## Locating the isotropic strain at which Be2C (Fm-3m) reaches a set volume per atom

At which isotropic strain does the volume per atom of Be2C (Fm-3m) reach 7.30 Å³, within 0.04 Å³? We answer this with PBE calculations in the unnamed code. Runs are possible only at -3, -2.5, -2, -1.5, -1, -0.5, 0, +0.5, +1, +2 and +2.5 %, so the answer is limited to these settings.

The first run, at 0 %, gives 6.76 Å³. The value so far is too low. Since a stretched lattice has more volume per atom, the next run moves to +2.5 %. It gives 7.28 Å³. This is within the tolerance, so the search stops here.